**Finding the biaxial strain in the (0001) plane that gives YBiTe3 (R3m) the wanted density**

We want the biaxial strain in the (0001) plane at which YBiTe3 (R3m) has a density of 6.68 g/cm³, within 0.01 g/cm³. The calculations for this are done with MACE-MPA-0+D3(BJ) in MACE 0.3.16. For this question, the runs are limited to -0.8, 0, +0.8 and +1.6 %. Other settings cannot be computed here.

At 0 %, the first calculation gives 6.79 g/cm³. So far the value is too high. Here some physics helps: stretching a crystal usually lowers its density. Following that, we try +1.6 % and get 6.66 g/cm³. The target lies between the results at 0 % and +1.6 %, so the next run is at +0.8 %, which lies between them. It gives 6.72 g/cm³. Neither +0.8 % nor +1.6 % gets within the tolerance, even though the target of 6.68 g/cm³ lies between their results and no setting lies between them. We take +1.6 % as the closest, with 6.66 g/cm³. For a rough idea, a straight line between the two results meets the target at about +1.33 %.

The table below lists every run described above, in the order in which it was made.

| strain (%) | density (g/cm³) |
|---|---|
| 0 | 6.79 |
| 1.6 | 6.66 |
| 0.8 | 6.72 |